### Screening crystals of space group Fddd for a target band gap

The search is for a crystal among 12 crystals of space group Fddd whose band gap is 1.225 eV within 0.100 eV. Calculations with PBEsol in GPAW are done for one candidate at a time. Structural relaxation was done separately with PBE, and the relaxed structures were used as input.

Already known for each candidate is the mean atomic mass, as listed here:

| candidate | mean atomic mass (u) |
|---|---|
| Na2SeO4 | 26.99 |
| Na2SO4 | 20.29 |
| InBrO | 70.24 |
| TiSi2 | 34.68 |
| Na2PtO3 | 48.18 |
| YHO | 35.30 |
| InOF | 49.94 |
| AuHO | 71.33 |
| TaSi2 | 79.04 |
| WSi2 | 80.00 |
| Na2TeO4 | 33.94 |
| Rb2Pd3Te4 | 111.18 |

Among crystals of space group Fddd, band gap mostly falls as mean atomic mass rises according to earlier results. This trend was used to pick the next candidate.

1. YHO was calculated first and gives 2.020 eV.
2. Too high a value is obtained, so the search moves to a higher mean atomic mass. Na2PtO3, at 48.18 u, gives 1.400 eV.
3. Taking the last two results as a straight line, the target corresponds to a mean atomic mass of roughly 51.82 u. InOF (49.94 u) is the nearest remaining candidate, and 1.232 eV is obtained for it.

This crystal is thus the one that was sought, found after three runs.